Calculations with PBE+D3(BJ) in GPAW are used to find the number of layers at which PtS2 (CdI2 type) attains a minimum direct gap of 0.94 eV, to within 0.04 eV. Calculations are available only at the settings 1, 2, 3 and 4 layers.

A first calculation at 2 layers yields 1.19 eV. To learn which way to move from a value above the target, a second calculation is carried out at 1 layer. It gives 1.91 eV. Reversing the direction of the last step, the next run at 3 layers gives 1.07 eV. The last step moved in the right direction but not far enough, so the next run is made at 4 layers. It gives 0.96 eV. This satisfies the tolerance, which concludes the search.